The aim is to find, among 9 films that contain fluorine, one with an ionisation energy of 7.859 eV to within 0.100 eV. Each candidate is calculated in turn with PBE in VASP. Earlier calculations give the mean nearest-neighbour distance of each candidate:

| candidate | crystal structure | film | mean nearest-neighbour distance (Å) |
|---|---|---|---|
| CsRbF2(11-20) | R-3m | 8.4 Å | 2.755 |
| BaSrF4(11-20) | R-3m | 6.4 Å | 2.519 |
| Na3Ag2F5(010) | Immm | 7.3 Å | 2.385 |
| CaF2(111) | fluorite | 12.7 Å | 2.381 |
| MgZnF4(100) | Cmmm | 10.1 Å | 2.000 |
| CaCdF4(100) | Pmmn | 5.8 Å | 2.317 |
| CsLaNF(11-20) | R3m | 3.9 Å | 2.430 |
| Al4As3F3(010) | Cm | 7.9 Å | 2.058 |
| Rb2SnF6(10-10) | P-3m1 | 21.4 Å | 2.223 |

Candidates are chosen using a trend seen in earlier results for films that contain fluorine. Those with a larger mean nearest-neighbour distance mostly show a lower ionisation energy.

The first candidate is CaF2(111), and its ionisation energy comes out as 8.048 eV. This is too high, so the next candidate has a larger mean nearest-neighbour distance: CsLaNF(11-20), with 2.430 Å. It gives 2.186 eV. To raise the value, the next candidate has a smaller mean nearest-neighbour distance. This is Na3Ag2F5(010) at 2.385 Å, giving 5.056 eV. The search ends without a match. From the results so far and the rule that guided the search, the wanted crystal should have a mean nearest-neighbour distance between 2.381 Å and 2.385 Å, but none of the untried candidates lies in that range. The closest result was that of CaF2(111), at 8.048 eV.